**Selecting from crystals of space group Imm2 by maximum zone-centre phonon frequency without LO shift**

Which of 10 crystals of space group Imm2 has a maximum zone-centre phonon frequency without LO shift of 800 cm⁻¹, within 20 cm⁻¹? To find out, we calculate the maximum zone-centre phonon frequency without LO shift of one candidate after another with PET-OMat-S in UPET.

The mean atomic mass of each candidate is already known and is listed in the following table.

| candidate | mean atomic mass (u) |
|---|---|
| Li2GeTe3 | 78.2 |
| TaNbV2O8 | 42.0 |
| TiTa2VO8 | 49.1 |
| V4Mn4N | 48.6 |
| TaNb2P3 | 76.6 |
| Ta2Nb2VC5 | 65.9 |
| AlGaInAs3 | 72.7 |
| Cs2MnFeS4 | 63.1 |
| Pb3TeSeS | 143.4 |
| Eu2MnCrAs4 | 88.8 |

The choice of candidates is guided by earlier results for crystals of space group Imm2, in which a higher mean atomic mass mostly came with a lower maximum zone-centre phonon frequency without LO shift. The search begins with Ta2Nb2VC5. Its calculated maximum zone-centre phonon frequency without LO shift is 665 cm⁻¹. The result lies below the target. We therefore move to a lower mean atomic mass and calculate TiTa2VO8 (49.1 u), which yields 790 cm⁻¹. This crystal therefore meets the requirement, which completes the search.